## Target density of Ga3InTe4 (P3m1): scan over biaxial strain in the (0001) plane

This search looked for the biaxial strain in the (0001) plane at which Ga3InTe4 (P3m1) had a density of 5.52 g/cm³, within 0.01 g/cm³. All runs used PBE+D3(BJ) in GPAW. Runs could be carried out only at -1.6, -0.8, 0, +0.8 and +1.6 %.

The first run, at −1.6 %, gave 5.70 g/cm³. The next setting followed from physics: stretching a crystal usually lowers its density. As the value was too high, we ran −0.8 %, which gave 5.64 g/cm³. Drawing a straight line through the last two results gave about +0.80 % for the target. The run at +0.8 %, the nearest possible setting, gave 5.52 g/cm³. With this result inside the tolerance, the search was complete after three runs.